**Selection among films that contain yttrium by ionisation energy**

Among 12 films that contain yttrium we look for a crystal whose ionisation energy is 4.47 eV to within 0.10 eV. Each candidate is calculated separately with PBE, using the unnamed code.

The band gap of each candidate is known from earlier calculations and is listed below.

```
candidate          crystal structure                    film  band gap (eV)
YScAlInN4(010)                    Cm                   8.8 Å           1.32
Y2Sc3AlN6(010)                  C2/m                  14.6 Å           0.49
Y2ScInN4(100)                 I4/mmm                   4.8 Å           0.45
LuYSe2F2(11-20)                 R-3m                   6.1 Å           1.93
Ba2YNbO6(110)                  Fm-3m                  12.0 Å           2.53
YAl6In2N9(11-20)                   –  10 Å, Y at the surface           1.45
YSc3In3Bi2N9(010)                  –  7 Å, Bi at the surface           0.65
YTaPb2O6(010)                   Amm2                   6.2 Å           3.31
Cs2YAgF6(110)                  Fm-3m                   6.6 Å           3.06
YSc2N3(001)                     Cmcm                   4.7 Å           0.73
YSc3Ga2In3N9(010)                  –  7 Å, Ga at the surface           0.40
Y2Sc3N5(110)                  I4/mmm                   4.7 Å           0.51
```

For films that contain yttrium, earlier results indicate that a larger band gap mostly goes with a higher ionisation energy. The search uses this relation.

For YSc2N3(001), chosen first, the result is 3.12 eV.

The value is too low. Moving to a larger band gap, we calculate LuYSe2F2(11-20), whose band gap is 1.93 eV, and obtain 4.85 eV.

Linear estimate from the last two results: the target should lie at a band gap near 1.67 eV. The closest remaining candidate is YAl6In2N9(11-20), with 1.45 eV. Its result is 4.01 eV.

After three runs, the search stops. The guiding rule, applied to the results so far, calls for a band gap between 1.45 eV and 1.93 eV, and no candidate that remains untried has a band gap in that interval. The nearest value was found for LuYSe2F2(11-20): 4.85 eV.